Among 8 crystals of the Cu3Au type, the one with a Young's modulus of 216.5 GPa, within 9.0 GPa, is sought. Candidates are calculated one after another with revPBE, using SIESTA.

For each candidate, the mean nearest-neighbour distance has been determined in earlier calculations:

```
candidate  mean nearest-neighbour distance (Å)
CuPt3                                    2.769
InPt3                                    2.884
NbIr3                                    2.781
FePd3                                    2.766
Pd3Pt                                    2.800
Li3Au                                    2.829
MnPt3                                    2.793
NbRh3                                    2.765
```

Previous results for crystals of the Cu3Au type show mean nearest-neighbour distance and Young's modulus varying in opposite directions in most cases, those with a larger mean nearest-neighbour distance having a lower Young's modulus. This was used to direct the search.

1. For the first candidate, Li3Au, the Young's modulus comes out as 43.0 GPa.
2. Since the result is too low, NbIr3 is chosen next for its smaller mean nearest-neighbour distance of 2.781 Å. Its calculated value is 490.1 GPa.
3. From the last two results, a linear estimate gives a mean nearest-neighbour distance of roughly 2.810 Å. The nearest remaining candidate, Pd3Pt, has 2.800 Å and gives 138.0 GPa.
4. The straight line through the two latest results indicates a mean nearest-neighbour distance of about 2.796 Å. Among those left, MnPt3, at 2.793 Å, is nearest. It yields 211.4 GPa.

As the result lies within the tolerance, the search ended with this crystal.